## Finding the biaxial strain in the (0001) plane that sets the minimum direct gap of W2Mo2Se7S (P3m1)

This search looks for the biaxial strain in the (0001) plane at which W2Mo2Se7S (P3m1) has a minimum direct gap of 2.373 eV, within 0.020 eV. Each run uses PBE0@PBE in GPAW 26.7.0. The input structures had been relaxed with PBE+D3(BJ). Runs are available only at -2.4, -1.6, -0.8 and 0 %.

The first run, at 0 %, gives 2.141 eV. The starting setting was the most extreme one available. Its value fell short of the target. Settings on the far side do not exist, so the search moved the other way. With -0.8 %, the value is 2.249 eV. A linear estimate from the last two runs puts the target near -1.72 %. The closest setting is -1.6 %, which gives 2.361 eV. The search finished after three runs. The last result is within the tolerance.